To establish the biaxial strain in the (001) plane at which the volume per atom of Ta3Nb3As2P4 (Cm) equaled 15.959 Å³ to within 0.030 Å³, a series of PBE calculations was run in VASP. Only the settings -3, -2, -1 and 0 % were available for the calculations.

The starting point was 0 %, with a result of 16.492 Å³.

The value obtained so far was too high. Since stretching a crystal usually gives it more volume, the search moved to -2 %, which gave 16.128 Å³.

A linear estimate from the last two runs placed the target near -2.9 %. The run at -3 %, the closest available setting, yielded 15.945 Å³.

This value fell within the tolerance, so the search was concluded after three runs.